The change in volume per atom of CoNi7Si4 (P-3m1) as a function of pressure

For CoNi7Si4 (P-3m1), we need the pressure at which its change in volume per atom comes to -6.2 % within 0.3 %. We find it with MACE-MPA-0 runs in MACE. Only the settings 5, 10, 15 and 20 GPa are available for runs.

The first run, at 5 GPa, gives -2.3 %. Starting from an extreme setting left just one direction open once the first value proved too high. Next in line is 15 GPa, which yields -6.1 %. That is close enough to the target of -6.2 %, and the search stops here.